Here we search 12 crystals of space group P-6m2 for one with an elastic constant C13 of 165.86 GPa, with a tolerance of 5.00 GPa. Each step is a PBEsol calculation in the unnamed plane-wave code for a single candidate. Before we start, it helps to look at the volume per atom of each candidate, which is known from earlier calculations.

```
candidate,volume per atom (Å³)
Au2PdPt,15.9
Ni2SeS,13.8
HfMo3N4,10.2
Ce2BeAs2Te,30.8
NbW2CN2,10.3
Ta2MoN3,10.4
Ta3WN4,10.5
TiMo3N4,9.7
TaW2N3,10.2
HfNb2WN4,10.5
ZrMo3N4,10.3
CuRu5,13.1
```

For crystals of space group P-6m2, earlier results suggest that a larger volume per atom usually goes with a lower elastic constant C13. This helps us decide which candidate to try.

First up is ZrMo3N4, for which we obtain 222.76 GPa.

Too high. The next candidate should have a larger volume per atom, so we take Au2PdPt, at 15.9 Å³, and get 146.84 GPa.

A linear estimate from the last two results suggests a volume per atom of about 14.5 Å³. Among the crystals still left, Ni2SeS is nearest, at 13.8 Å³. Its result is 112.35 GPa.

The result for Ni2SeS moved away from the target, against the rule of thumb. So the volume per atom is not all that counts, and we go on with the search. To bring the value up toward the target, we try Ta2MoN3, with a smaller volume per atom of 10.4 Å³. The result is 217.19 GPa.

If the volume per atom and the result were linked by a straight line, the target would sit at about 12.1 Å³. We choose CuRu5, whose volume per atom of 13.1 Å³ is closest, and get 167.24 GPa.

This is within the tolerance of the target, so this crystal is the one we were looking for.